### Target electron affinity of LiAlO2 (R-3m) via control of thickness of a film with (11-20) faces

The question is at which thickness of a film with (11-20) faces the electron affinity of LiAlO2 (R-3m) equals 2.48 eV, to within 0.02 eV. It is answered by PBE calculations carried out in Quantum ESPRESSO 7.5. Runs are available only at the following settings: 4.2, 5.7, 7.1 and 8.5 Å.

First run: setting 4.2 Å, result 2.77 eV.

The first run used a setting at one end of the available range and gave a value above the target. Only settings on one side remain. The next run uses 5.7 Å and gives 2.49 eV. The search is terminated: the tolerance is satisfied after two runs.